The task is to find a crystal among 12 crystals with the fcc structure whose Grüneisen parameter is 2.2. A deviation of 0.1 is allowed. We calculate one candidate after another with PBEsol in Quantum ESPRESSO 7.5.

For each candidate, the bulk modulus is already known from previous calculations. The table collects them.

```
candidate  bulk modulus (GPa)
Re                      392.9
Li                       13.7
Ti                      114.5
Y                        42.3
Zr                       95.7
Rh                      297.6
Ca                       18.0
Pt                      292.5
Pd                      208.4
Ir                      387.4
Ru                      342.1
Hf                      108.4
```

Earlier data on crystals with the fcc structure help here. In these, the Grüneisen parameter is mostly larger where the bulk modulus is higher. This tells us which candidate to try.

The first candidate is Ti. Its Grüneisen parameter comes out as 1.1. Too low. We move to a higher bulk modulus and choose Ru (342.1 GPa). The result is 2.6. A linear estimate from the last two results points to a bulk modulus near 281.4 GPa. The closest remaining candidate is Pt (292.5 GPa). The result is 2.6. The result is above the target. The next candidate should have a lower bulk modulus. We take Pd, whose bulk modulus is 208.4 GPa. It gives 2.2. The value agrees with 2.2 within the tolerance. So this crystal is the one we wanted.